The aim is a mean nearest-neighbour distance of 2.1991 Å for NbN (NiAs type), within 0.0001 Å, by changing the strain along [1-100] under uniaxial stress. Each setting was calculated with LDA, using VASP 6.6.1. Keep in mind that we can only run the calculations at -1.5, -0.75, 0, +0.75 and +1.5 %, so the answer has to be one of those settings.

I started at 0 %, which gives 2.1985 Å. The current result is too low, and stretching a crystal usually moves its atoms apart. Putting those two together, the next setting to try was +1.5 %. It gave 2.1991 Å. This is close enough to the target of 2.1991 Å, and the search ends after two runs.